Search over share of Ge replaced by Si for a chosen formation energy in ZrFe6Ge6 (P6/mmm)

For ZrFe6Ge6 (P6/mmm), the share of Ge replaced by Si giving a formation energy of -0.438 eV/atom within 0.010 eV/atom is sought by calculation (MACE-MPA-0, MACE). Only the following settings are open for runs: 0, 16.7, 50, 83.3 and 100 %.

Starting at 50 %, the result is -0.354 eV/atom. The value is above the target, and the direction is not yet known. Second run at 83.3 % gives -0.443 eV/atom. The target was -0.438 eV/atom, and this result is within tolerance. Done. Interpolation between runs puts exactly -0.438 eV/atom at about 81.4 %.